This section looks for a crystal among 10 crystals of space group F-43m whose maximum zone-centre phonon frequency without LO shift is 823.8 cm⁻¹, within 30.0 cm⁻¹. Candidates are calculated one after another with PET-OMAD-S in UPET. The table below lists the volume per atom of each candidate, taken from earlier calculations.

| candidate | volume per atom (Å³) |
|---|---|
| TaAgPtRu | 15.487 |
| Li2InIr | 15.136 |
| Au8S | 18.933 |
| HfAlIrRu | 15.046 |
| HfSi5N8 | 9.184 |
| ZrSi5N8 | 9.234 |
| AgPd2Sn | 16.399 |
| Hf5GeN8 | 12.495 |
| TaV4Mo | 14.180 |
| Li2AuGe | 14.466 |

Earlier results for crystals of space group F-43m show that those with a larger volume per atom mostly have a lower maximum zone-centre phonon frequency without LO shift. This guides the choice of candidates.

Starting with AgPd2Sn, the calculation gives 178.4 cm⁻¹. Too low. The search turns to HfSi5N8, whose volume per atom of 9.184 Å³ is smaller, and finds 1059.2 cm⁻¹. Too high. The search turns to Hf5GeN8, whose volume per atom of 12.495 Å³ is larger, and finds 809.4 cm⁻¹. The search ends here, since this crystal meets the target of 823.8 cm⁻¹.